Selecting among crystals that contain molybdenum by their densities

Which of 11 crystals that contain molybdenum reaches a density of 9.2 g/cm³ within 0.2 g/cm³? I address this with PET-OMAD-S calculations in UPET 0.3.1, one candidate after another. The mean atomic mass is already known for every candidate and is listed below.

| candidate | mean atomic mass (u) |
|---|---|
| CaMo2PbO8 (I-4) | 47.26 |
| Nb3Mo (Fm-3m) | 93.67 |
| W2Mo3 (C2/m) | 131.11 |
| NaMoO2 (R-3m) | 37.73 |
| Ti7MoN8 (P2/m) | 33.94 |
| MoSnO5 (Amm2) | 42.09 |
| MoSiC2 (Ima2) | 37.01 |
| Au2MoO4 (spinel) | 79.13 |
| Zr8Mo4CN3 (P-3m1) | 72.98 |
| CrMo3C2N2 (P-6m2) | 48.99 |
| ZrHf2MoN4 (P3m1) | 75.02 |

I guide the selection by a trend seen in earlier results for crystals that contain molybdenum: a higher mean atomic mass mostly comes with a higher density.

For the first candidate, MoSiC2, the calculation gives 5.3 g/cm³.

The result falls short of the target. I therefore choose Au2MoO4, whose mean atomic mass is higher at 79.13 u, and obtain 9.1 g/cm³.

I therefore take this crystal as the one I was looking for, since its result meets the target within the tolerance. In total I made two runs.